**A target elastic constant C12 among crystals that contain silver**

The workflow calculates the elastic constant C12 of 12 crystals that contain silver, one at a time. It stops when a result lies within 4.0 GPa of 81.9 GPa. The calculations use PET-OMat-S in UPET. The table below gives the known formation energy of each candidate. The values are taken from earlier calculations.

```
candidate,structure,formation energy (eV/atom)
Co3Ag,P6_3/mmc,0.298
NiAg2Ru,Heusler,0.638
TiCuAgW,P4mm,0.228
ZnCuAgSiTe4,I-4,-0.173
SrAg2S2,P-3m1,-0.897
AgInTe2,R3m,-0.254
K3Ag3Bi2,P-6m2,0.000
Ag5Bi,R32,0.065
NiCu2Ag,P4/mmm,0.127
Ni2AgRh,P3m1,0.197
In2NiAgAu,P3m1,-0.068
CuAgAuSn,P3m1,0.029
```

Earlier results cover crystals that contain silver. They show that a higher formation energy mostly comes with a higher elastic constant C12. The workflow uses this to pick candidates.

The first calculation is for ZnCuAgSiTe4. The elastic constant C12 is 37.8 GPa. The result lies below the target. The search moves to a higher formation energy. The next candidate is Ni2AgRh, with 0.197 eV/atom. It yields 134.9 GPa. Fitting a straight line to the last two results gives a formation energy of about −0.005 eV/atom. Of the candidates left, K3Ag3Bi2 is closest, with 0.000 eV/atom. It yields 87.1 GPa. The last two results define a straight line in formation energy. This line meets the target near −0.021 eV/atom. In2NiAgAu is nearest to that, at −0.068 eV/atom, and gives 84.0 GPa. This is the crystal the search was looking for. It was found after four runs.